## Searching crystals of space group Cmmm for a given bulk modulus

The question is which of 11 crystals of space group Cmmm has a bulk modulus of 223 GPa, within 4 GPa. The bulk modulus is calculated with r2SCAN in the unnamed code, for one candidate at a time. Earlier calculations give the volume per atom for every candidate. They are listed below.

```
candidate	volume per atom (Å³)
TiSnO4	11.3
MgIn2Sn	24.9
Zr3HfN4	11.9
Ta3NbC4	11.1
TaIrO4	11.3
AgMo3	16.0
TiMo	15.8
BaSrHf2O6	14.2
TaMo	16.7
VSnO4	10.9
WMoSi4	13.4
```

Among crystals of space group Cmmm, the volume per atom and the bulk modulus mostly move in opposite directions. So a larger volume per atom points to a lower bulk modulus. This guides the next choice.

First, Ta3NbC4 is calculated. The result is 330 GPa.

Since this is too high, AgMo3 is chosen next. Its volume per atom, 16.0 Å³, is larger. It gives 210 GPa.

A linear estimate from the last two results places the target near a volume per atom of 15.5 Å³. The closest remaining candidate is TiMo (15.8 Å³). It gives 184 GPa.

The result for TiMo moved away from the target. This goes against the rule of thumb. So the volume per atom is not all that counts. The search goes on. Since the result is below target, WMoSi4 is chosen for its smaller volume per atom of 13.4 Å³. It gives 226 GPa.

This crystal is the one sought. The search took four runs.